We want to know the strain along [11-20] under uniaxial stress at which TaNbCo6 (P-6m2) has a uniaxial stress of -4.102 GPa, to within 0.400 GPa. The runs below were done with PET-OMat-S in UPET. Keep in mind that runs exist for -1.5, -0.75, +0.75 and +1.5 % only.

The first run, at +1.5 %, gives 3.756 GPa. At this point the result is too high. It is known that more stretching needs more tensile stress. The search therefore continues with -0.75 %, and the value becomes -2.113 GPa. A straight line through the two latest points meets the target at roughly -1.51 %, so the next run is at the nearest available setting, -1.5 %. It yields -4.330 GPa. That is close enough to the target of -4.102 GPa, and the search ends after three runs.